Finding the biaxial strain in the (001) plane that gives Rh (fcc) a desired density

Using the unnamed code with PBEsol, we looked for the biaxial strain in the (001) plane at which Rh (fcc) attains a density of 12.94 g/cm³, accepting results within 0.02 g/cm³. Runs are available at -3, -2, -1 and 0 % and at no other settings.

A first run at 0 % returns 12.65 g/cm³. The value so far is too low. Since stretching a crystal usually lowers its density, the next run moved to −1 %, which gave 12.80 g/cm³.

A straight line through the last two runs reaches the target at about −1.9 %. The nearest available setting is −2 %, which gives 12.94 g/cm³. This is within the tolerance of the target value, so the search ends here after three runs.

We list the complete sequence of runs below, from first to last.

| strain (%) | density (g/cm³) |
|---|---|
| 0 | 12.65 |
| −1 | 12.80 |
| −2 | 12.94 |